# Search of crystals that contain cobalt for a set value of density

This section records a search among 13 crystals that contain cobalt for one with a density of 11.4 g/cm³, with a tolerance of 0.2 g/cm³. Candidates are calculated one after another with r2SCAN using VASP. For every candidate, the mean atomic mass is known in advance:

| candidate | mean atomic mass (u) |
|---|---|
| Co3PtGe4 (Pm) | 83 |
| YCo3 (R-3m) | 66 |
| TiCo3Ru3Mo (P4mm) | 78 |
| CoCu3Pd4O8 (R-3m) | 50 |
| Mn3GaCo4 (P4/mmm) | 59 |
| Co2NiPdSi8 (C2/m) | 42 |
| NbCo3 (Cu3Au type) | 67 |
| Nb3Co2Cu (P4/mmm) | 77 |
| CoNiB2 (P2_1/m) | 35 |
| CoNi2Ir3Si3 (P3m1) | 93 |
| Fe3CoNi5Pt3 (Pmm2) | 92 |
| HfCoSb (half-Heusler) | 120 |
| CoP2 (Pa-3) | 40 |

For crystals that contain cobalt, previous results indicate that the mean atomic mass and the density tend to rise together, a higher mean atomic mass mostly accompanying a higher density. The next candidate is chosen with this in mind. The first candidate is NbCo3, with a density of 9.5 g/cm³. The result is below the target, which points to a crystal with a higher mean atomic mass. CoNi2Ir3Si3, whose mean atomic mass is 93 u, gives 11.3 g/cm³. The search therefore ends here, after two runs, with this crystal as the answer.